The aim is to find, among 13 films that contain aluminium, one with an electron affinity of 4.94 eV, within a tolerance of 0.07 eV. The calculations use PBE in VASP 6.6.1 and are done one candidate at a time. Earlier calculations provide the band gap for all candidates. They are collected here.

```
candidate         crystal structure    film  band gap (eV)
LiAlO2(11-20)                  R-3m   7.1 Å          3.252
Al5As3P2(11-20)                 R3m   8.0 Å          1.243
AlIn2As2N(100)                 Imm2   3.8 Å          0.720
AlBN2(010)                       Cm   5.3 Å          1.890
AlB3N4(11-20)                  P3m1   5.4 Å          2.439
AlInO3(11-20)                   R3c   7.8 Å          1.687
MgAlInO4(11-20)                 R3m   6.6 Å          1.791
GaAlAs2(100)                  P-4m2  10.2 Å          0.800
Al3Ga2As2P3(100)               Imm2   5.9 Å          0.462
AlInAs2(11-20)                  R3m   4.2 Å          1.755
Al3BP4(010)                      Cm   3.7 Å          1.768
HfAl2CdO6(11-20)              P-3m1   5.1 Å          2.411
LaAl2BiO6(100)                I-42m  10.7 Å          2.597
```

In earlier results for films that contain aluminium, the electron affinity was mostly smaller when the band gap was larger. The next candidate is chosen with this in mind. First we calculate GaAlAs2(100), which gives 4.30 eV. Too low. Moving to a smaller band gap, the search takes Al3Ga2As2P3(100), at 0.462 eV, which returns 4.99 eV. This crystal meets the target of 4.94 eV, and the search stops after two runs.